### Setting the band gap of Si3Ge (R3m) by thickness of a hydrogen-capped film with (11-20) faces

The task is to determine the thickness of a hydrogen-capped film with (11-20) faces that brings the band gap of Si3Ge (R3m) to 1.402 eV within 0.030 eV. All runs use r2SCAN in the unnamed plane-wave code. Calculations can be carried out for 5.8, 7.8, 9.7 and 11.6 Å only, and at no other setting.

The search starts at 11.6 Å, which gives 1.154 eV.

The extreme setting used first gave a value below the target, so the search continues on one side only, with 7.8 Å. The result is 1.421 eV.

This satisfies the tolerance, so no further runs are needed. Total: two runs.